Target: a Grüneisen parameter of 0.753, within 0.020, among 13 crystals that contain gallium. Each candidate is calculated in turn with PBEsol in VASP.

From earlier calculations, the candidates have the following shear moduli.

```
candidate	structure	shear modulus (GPa)
Ga2InP3	Imm2	45
GaP	zinc blende	53
VGaNi2	Heusler	41
AlGa2InP4	P-42m	44
GaN	P4_2/mnm	88
ZnGaInTe4	I-4	19
AlGa2As3	P3m1	42
Ga3BN4	P-43m	138
GaAlN2	P3m1	113
GaIn3N4	Cm	62
Al2GaPN2	Cm	80
GaInO3	P6_3/mmc	76
AlGa2N3	P3m1	110
```

The choice is guided by earlier results for crystals that contain gallium: where the shear modulus is higher, the Grüneisen parameter is mostly larger as well.

The search begins with Ga3BN4, at 0.953. The value is above the target. A candidate with a lower shear modulus, GaAlN2 at 113 GPa, gives 0.786. A linear estimate from the last two results gives a shear modulus of about 108 GPa. The closest remaining candidate, AlGa2N3 at 110 GPa, yields 0.805. The result for AlGa2N3 moved away from the target, against the rule of thumb, so the shear modulus does not decide alone. The search continues. Since the value exceeds the target, GaN follows, with a lower shear modulus (88 GPa) and a result of 0.782. A straight line through the last two points meets the target at a shear modulus of about 60 GPa, so GaIn3N4 (62 GPa) is next. It gives 0.758. The result is within tolerance, and the search ends with this crystal after five runs.